Which of 10 films with (11-20) faces has an ionisation energy of 4.78 eV, within 0.09 eV? I calculate the ionisation energy with revPBE in SIESTA, one candidate at a time. The crystal structures used here had already been relaxed with PBE. Earlier calculations give the band gap of each candidate, listed in the table below.

```
candidate	crystal structure	film	band gap (eV)
BaCd2BiSb(11-20)	P3m1	4.9 Å	1.3
Si2GeC(11-20)	R3m	3.5 Å	0.6
LiAlO2(11-20)	R-3m	7.1 Å	3.4
Li2TaNbO6(11-20)	R-3	7.8 Å	2.7
AlGa2Sb2As(11-20)	P3m1	4.3 Å	1.5
LaLuO3(11-20)	P3m1	7.5 Å	3.2
AlGaIn2Sb4(11-20)	R3m	6.8 Å	0.3
B2PN(11-20)	R3m	8.7 Å	0.3
LiTaO3(11-20)	R3c	5.2 Å	3.9
CsRbI2(11-20)	R-3m	5.4 Å	4.3
```

I choose the next candidate using a trend from earlier results: in films with (11-20) faces, a larger band gap mostly comes with a higher ionisation energy.

1. First I calculate CsRbI2(11-20), which gives 4.99 eV.
2. Too high, so the next candidate should have a smaller band gap. I pick LiTaO3(11-20), with 3.9 eV, which gives 6.02 eV.
3. With LiTaO3(11-20) the value moved the wrong way, which shows that the band gap is not the only thing that matters. The search goes on. To bring the value down, I go to a crystal with a smaller band gap: AlGa2Sb2As(11-20) (1.5 eV). It gives 4.86 eV.

With this crystal I have found the one with 4.78 eV, after three runs in all.